# Screening crystals that contain zirconium by bulk modulus

We are looking among 9 crystals that contain zirconium for one with a bulk modulus of 147.72 GPa, give or take 5.00 GPa. Candidates are calculated one by one with MACE-MPA-0+D3(BJ) in MACE.

We already have the volume per atom of every candidate from earlier calculations. The table sums it up.

```
candidate,structure,volume per atom (Å³)
Sr2ZrHfO6,C2/m,13.934
ZrHf2Ti2S10,C2,20.631
ZrSe2,CdI2 type,24.572
ZrBrN,Pmmn,21.124
ZrTiO4,Pmc2_1,18.420
ZrPdSn,half-Heusler,21.049
Zr2TiSe3S3,P3m1,22.067
CaZrO3,R-3,13.882
ZrHf5Si2O16,I-4m2,10.501
```

Earlier results for crystals that contain zirconium show that a larger volume per atom mostly goes with a lower bulk modulus. We use that to guide the choice. The first candidate is ZrSe2, and its bulk modulus comes out at 30.15 GPa. Too low. Next is Sr2ZrHfO6, whose volume per atom is smaller at 13.934 Å³, and it gives 159.30 GPa. Above target, so on to ZrTiO4, where the volume per atom is larger (18.420 Å³). It gives 43.29 GPa. That wraps up the search. Going by the results so far and the rule we used to guide it, the crystal we want should have a volume per atom between 13.934 Å³ and 18.420 Å³, but none of the untried candidates falls in that range. The closest result was Sr2ZrHfO6's, at 159.30 GPa.